At which number of layers does the band gap of BN (P-6m2) reach 4.338 eV within 0.020 eV? Determined by calculations with LDA in CP2K. Calculations can be run at 1, 2, 3 and 4 layers and at no other settings.

Starting at 2 layers, the result is 4.382 eV. The result is too high, but a single run does not give the direction. At 1 layer: 4.598 eV. That step moved away from the target. At 3 layers, on the other side, the result is 4.338 eV. That matches 4.338 eV within tolerance, and the search stops here, after three runs.